I want to find which of the 9 crystals of space group I4/mmm reaches an effective hole mass of 1.8 mₑ, within 0.1 mₑ. To answer this I calculate one candidate at a time with mBJ in VASP 6.6.1. I did not relax the structures in this step. They had been relaxed with PBEsol beforehand.

The table below lists the minimum direct gap of each candidate from earlier calculations.

| candidate | minimum direct gap (eV) |
|---|---|
| K3Ca2Cl7 | 6.80 |
| Sr2TiO4 | 3.19 |
| Sc2SeO2 | 2.90 |
| YSc2AlN4 | 1.31 |
| YSc2GaN4 | 1.48 |
| Na3Ca2Cl7 | 6.52 |
| CaC2 | 3.25 |
| Mg2ZnO3 | 5.55 |
| Sc2GaN3 | 1.50 |

Among crystals of space group I4/mmm, a larger minimum direct gap has mostly gone with a larger effective hole mass in earlier results, so I chose the next candidate on that basis.

For YSc2AlN4, the first candidate, I get 0.5 mₑ. Below the target, so next comes Sc2SeO2, whose minimum direct gap is larger at 2.90 eV. It gives 0.6 mₑ. Since the result is below the target, I picked a crystal with a larger minimum direct gap: CaC2, at 3.25 eV. It gives 2.7 mₑ. A straight line through the last two results puts the target at a minimum direct gap of about 3.10 eV. Of the remaining candidates, Sr2TiO4 comes nearest (3.19 eV), and it gives 1.8 mₑ. Sr2TiO4 reaches 1.8 mₑ, close enough to 1.8 mₑ, and ends the search.